Finding a crystal with a chosen density of states near the Fermi level among crystals of space group P-3m1

Which of 11 crystals of space group P-3m1 has a density of states near the Fermi level of 0.37 states/eV per atom, within 0.01 states/eV per atom? To find out, we calculate the density of states near the Fermi level of one candidate after another with r2SCAN+D3(BJ) in VASP.

The table below gives the volume per atom of the candidates, as obtained in earlier calculations.

| candidate | volume per atom (Å³) |
|---|---|
| Sb2Te | 31.65 |
| SnTeSe | 28.86 |
| ZrSnTe4 | 31.86 |
| HfTaSe4 | 23.52 |
| HfNbS4 | 20.72 |
| ZrHfTe2Se2 | 27.91 |
| GaTlTeSe | 30.27 |
| NbPtS4 | 19.25 |
| ZrTaSe4 | 23.65 |
| TiSeS | 20.34 |
| MoO2 | 11.52 |

In earlier results for crystals of space group P-3m1, crystals with a larger volume per atom were mostly found to have a lower density of states near the Fermi level. This is taken into account when selecting the next candidate. For GaTlTeSe, the first crystal calculated, the result is 0.05 states/eV per atom. This is too low, so a crystal with a smaller volume per atom is next: NbPtS4, whose volume per atom is 19.25 Å³. It gives 0.37 states/eV per atom. This crystal therefore meets the requirement, which completes the search.